For MgCdTe2 (P3m1), where does the volume per atom hit 34.48 Å³, to within 0.07 Å³, as we vary the biaxial strain in the (0001) plane? We find out with PET-MAD-S 1.6 in UPET. What we have to work with is a fixed set of settings, namely -1.6, -0.8, 0, +0.8 and +1.6 %.

The first run is at -1.6 %, and it comes out at 33.84 Å³. The value so far is too low, and since stretching a crystal usually gives it more volume, the next setting to try is 0 %, which gives 34.48 Å³. That result is within the tolerance, and the search ends.